**Target lattice parameter a for TiPtGe (half-Heusler), varying the share of Pt replaced by Ni**

Goal: find the share of Pt replaced by Ni at which the lattice parameter a of TiPtGe (half-Heusler) reaches 5.8114 Å, within 0.0200 Å. Calculations with SevenNet-0 in SevenNet answer this. The settings open to us are limited to 0, 25, 50, 75 and 100 %.

The first run, at 100 %, gives 5.6809 Å.
First run at an end of the range: too low. Remaining settings all lie on one side, and 50 % is next, with 5.8411 Å.
With the target between the values at 50 % and 100 %, the run at 75 % gives 5.7608 Å.
No setting meets the target of 5.8114 Å. The results of 50 % and 75 %, neighbouring settings, lie on either side of it, but neither is within the tolerance. Closest is 50 %, with 5.8411 Å. A straight line between the two results reaches 5.8114 Å at about 59 %.

All runs above, in order of execution:

```
share replaced (%)   a (Å)
100                 5.6809
50                  5.8411
75                  5.7608
```